Which of 13 films that contain indium has a surface energy of 0.478 J/m² (tolerance 0.060 J/m²)? Candidates are evaluated sequentially with PET-MAD-S 1.6 in UPET 0.3.1.

The mean nearest-neighbour distance of the candidates, known from previous calculations, is listed below.

```
candidate          crystal structure    film  mean nearest-neighbour distance (Å)
Al2GaInN4(11-20)                P3m1   8.1 Å                                 1.89
InAg3(111)                Cu3Au type   9.6 Å                                 2.94
InPd3(111)                Cu3Au type   6.8 Å                                 2.79
AlIn4Sb3N2(11-20)                R3m   6.2 Å                                 2.36
AlIn2N3(100)                  Cmc2_1  15.4 Å                                 1.97
Li2InSbSe4(100)                I-4m2   8.4 Å                                 2.64
In4AsP3(010)                      Cm   4.2 Å                                 2.50
InAlN2(100)                   Pmn2_1   8.2 Å                                 1.91
In8CuAu(010)                    C222  17.9 Å                                 2.75
ScIn2Cu3O6(010)                 C2/m   4.9 Å                                 1.88
Sc2AlInN4(010)                  C2/m   4.8 Å                                 2.02
AlGaInP3(11-20)                 P3m1   7.9 Å                                 2.37
AlInAsP(11-20)                   R3m   6.2 Å                                 2.43
```

Previous results for films that contain indium establish a tendency for the surface energy to be lower where the mean nearest-neighbour distance is larger. The search makes use of this.

The first calculation, for AlIn2N3(100), yields 1.628 J/m².

This is above the target, so the next candidate has a larger mean nearest-neighbour distance: In4AsP3(010), with a mean nearest-neighbour distance of 2.50 Å. It gives 0.526 J/m².

This crystal meets the criterion. The search ends after two runs.